You wanted to know at which biaxial strain in the (111) plane Ba2CaOsO6 (Fm-3m) has a strain normal to the plane of 0.713 %, to within 0.100 %. I ran PBEsol in VASP at several settings to find out. The setup allows runs at -1, -0.5, +0.5 and +1 %, but not at any other setting.

Starting at −1 %, the calculation gave 1.007 %. With the current value too high, and given that a crystal that is stretched in a plane usually gets thinner across it, the sensible next step was +0.5 %. It produced −0.472 %. Going by a straight line through the last two points, about −0.70 % should hit the target. The nearest setting, −0.5 %, gave 0.484 %. Neither of the adjacent settings −1 % and −0.5 % gets within the tolerance, although 0.713 % lies between what they give. The best of them is −0.5 %, with 0.484 %. By linear interpolation the target would be reached at about −0.72 %, which is not one of the available settings.